The task is to find which of 11 crystals of space group R-3m has a formation energy of -0.909 eV/atom, within 0.100 eV/atom. The formation energy is calculated for one candidate at a time with LDA in SIESTA 5.4.2.

For each candidate, the mean nearest-neighbour distance is already available from earlier calculations. The values are as follows.

```
candidate	mean nearest-neighbour distance (Å)
Sb2Te3	3.0368
CoNi4Si10	2.2929
Sc2Ni3S2	2.2869
AlSiS	2.3268
NbW	2.7689
PtTe	2.6188
Zr3Si3N8	1.8870
Y2Ni3S2	2.3393
ScAlN2	2.0963
ScTiN2	2.1276
NiMo	2.6146
```

For crystals of space group R-3m, earlier results suggest that the formation energy is mostly higher when the mean nearest-neighbour distance is larger. The choice of candidates follows this trend. We start with CoNi4Si10, which gives -0.500 eV/atom. The result is above the target. We move to a crystal with a smaller mean nearest-neighbour distance, ScTiN2 at 2.1276 Å, and obtain -2.566 eV/atom. A straight line through the last two results puts the target at a mean nearest-neighbour distance of about 2.2602 Å. Of the candidates left, Sc2Ni3S2 comes nearest (2.2869 Å), and it gives -0.970 eV/atom. This is the crystal the search was looking for.